Which biaxial strain in the (001) plane gives Ti2N (rutile) a c-axis product of resistivity and mean free path of 8.1 ×10⁻¹⁶ Ω m², to within 0.1 ×10⁻¹⁶ Ω m²? PBEsol runs in the unnamed plane-wave code settle this. Runs are possible only at the following settings: 0, +1.2, +2.4 and +3.6 %.

Starting at 0 %, the result is 7.5 ×10⁻¹⁶ Ω m².
An extreme setting was tried first, and its value is too low. The search therefore moves to the remaining side, starting with +2.4 %, which yields 7.8 ×10⁻¹⁶ Ω m².
The change was in the right direction but too small, so the next run is further on, at +3.6 %. It gives 8.1 ×10⁻¹⁶ Ω m².
The result is close enough to 8.1 ×10⁻¹⁶ Ω m², and the search is complete after three runs.